## Determination of the biaxial strain in the (0001) plane required for a given strain normal to the plane of TaMoS4 (P-6m2)

This section determines, by calculation with PBE+D3(BJ) in GPAW 26.7.0, the biaxial strain in the (0001) plane that gives TaMoS4 (P-6m2) a strain normal to the plane of −0.308 % to within 0.060 %. At settings other than -2.4, -1.2, +1.2 and +2.4 %, no runs could be done.

At +2.4 %, the first calculation yields −0.561 %.

The current result is too low, and a crystal that is stretched in a plane usually gets thinner across it. This fixes the side on which the next setting is chosen. At −1.2 % the calculation gives 0.300 %.

By a linear estimate based on the last two runs, the target lies at about +1.3 %. The next run is therefore at +1.2 %, with the result −0.289 %.

The result therefore agrees with the target of −0.308 % within the tolerance, and no further run is needed.